This section describes a search among 11 zinc-doped crystals for a substitution energy of −0.866 eV, allowing 0.200 eV. Candidates are calculated one at a time with PBE in VASP. The following table gives the change in volume per atom for each candidate. All values come from earlier calculations.

```
candidate  crystal structure                                                              defect  change in volume (%)
CuAgS                   Cmcm                                          Zn-doped, cell of 24 atoms                 3.141
MnTe               NiAs type  Zn-doped, −3% biaxial strain in the (0001) plane, cell of 36 atoms                 0.325
MgF2                    Imma                                          Zn-doped, cell of 24 atoms                 0.985
NaFeO2                  C2/m                                          Zn-doped, cell of 32 atoms                −1.212
LiCuO                 I4/mmm                                          Zn-doped, cell of 36 atoms                 1.343
Al2GaInN4                I-4                                          Zn-doped, cell of 32 atoms                 1.035
GaAlP2                 P-4m2                                          Zn-doped, cell of 32 atoms                −0.187
MnPd               CsCl type                                          Zn-doped, cell of 32 atoms                −0.235
Hg2TeSe                 P3m1                                          Zn-doped, cell of 36 atoms                −1.309
Mg2Cd                   Cmcm                                          Zn-doped, cell of 36 atoms                −0.722
Fe3Ni20B6              Fm-3m                                          Zn-doped, cell of 29 atoms                 1.147
```

The search is guided by a trend seen in earlier results for zinc-doped crystals, namely that those with a larger change in volume per atom mostly also have a higher substitution energy.

The search opens with Zn-doped MnTe, which gives 0.270 eV.

The result lies above the target, and we therefore turn to a crystal with a smaller change in volume per atom: Zn-doped MnPd, whose change in volume per atom is −0.235 %. It gives −0.702 eV.

With this value inside the tolerance, the search is complete after two runs, and this crystal is the one sought.